**GaCuSe2 (I-42d): the biaxial strain in the (001) plane required for a given in-plane stress**

The biaxial strain in the (001) plane at which the in-plane stress of GaCuSe2 (I-42d) reaches 0.4 GPa, within 0.1 GPa, was determined by calculations with SevenNet-0 in SevenNet 0.13.0. Calculations are restricted to the settings -1.6, -0.8, +0.8 and +1.6 %, and no others can be run.

The search was started at -0.8 %, where -0.5 GPa was obtained. It is known that more stretching needs more tensile stress. With the current value too low, the search was therefore moved to +1.6 %, where 0.9 GPa was found.

A straight line through the last two results gives about +0.74 % for the target. The nearest available setting is +0.8 %, which gave 0.4 GPa. This lies within the tolerance, and the search was stopped after three runs.